Identifying a crystal with a set ionisation energy among films that contain sulfur

We seek, among 11 films that contain sulfur, a crystal whose ionisation energy equals 4.765 eV to within 0.080 eV. Each candidate is computed in turn with r2SCAN in VASP 6.6.1.

From earlier calculations, the mean nearest-neighbour distance of every candidate is already known and is given in the following table.

| candidate | crystal structure | film | mean nearest-neighbour distance (Å) |
|---|---|---|---|
| InCd2CuS4(100) | I-42m | 8.5 Å | 2.3897 |
| KSbS2(001) | C2/c | 8.8 Å | 2.6114 |
| CdHgS2(100) | Pca2_1 | 10.8 Å | 2.4788 |
| Cd5SeS4(100) | Imm2 | 8.3 Å | 2.5028 |
| Zn3SeS2(010) | Imm2 | 11.6 Å | 2.3122 |
| Cd2SeS(11-20) | R-3m | 3.9 Å | 2.5272 |
| Pb2TeS(11-20) | R-3m | 8.7 Å | 2.8224 |
| KLuS2(11-20) | R-3m | 8.0 Å | 2.7215 |
| Zn3SO2(110) | Cmc2_1 | 5.1 Å | 1.9700 |
| BaSnS2(010) | P2_1/c | 6.2 Å | 2.6785 |
| NaS(11-20) | P6_3/mmc | 6.7 Å | 2.4372 |

Earlier results for films that contain sulfur indicate that those with a larger mean nearest-neighbour distance mostly have a lower ionisation energy, which is used to guide the search. We begin with CdHgS2(100), obtaining 6.021 eV. Since the value is too high, Pb2TeS(11-20) is tried next, having a larger mean nearest-neighbour distance of 2.8224 Å. It yields 4.822 eV. Since this agrees with the target of 4.765 eV, the search ends with this crystal.